**Searching crystals that contain silicon for a given density**

The task is to pick, from 9 crystals that contain silicon, a crystal whose density is 8.45 g/cm³, within 0.30 g/cm³. The density is computed with PET-OMAD-S in UPET, one candidate after another.

As a guide, the mean atomic mass of all candidates is listed here.

```
candidate	mean atomic mass (u)
SiO2 (Fddd)	20
MoSiC2 (P3m1)	37
InSiB (P6_3/mmc)	51
Pt8Si5Ge3 (Pm)	120
AlRu4Si3 (Im-3m)	64
HfRuSi (Pnma)	103
CaGaSiH (P3m1)	35
WSiGe2O8 (Cmm2)	40
ZrTiW2Si4 (Pmm2)	77
```

To choose the next candidate, it helps that for crystals that contain silicon a higher mean atomic mass has mostly gone with a higher density in earlier results.

The first candidate is HfRuSi, with a density of 11.01 g/cm³. Since the result is too high, I moved to a crystal with a lower mean atomic mass, namely ZrTiW2Si4 (77 u), which gives 8.31 g/cm³. With this result the crystal counts as a match for 8.45 g/cm³, and no further candidates need to be checked.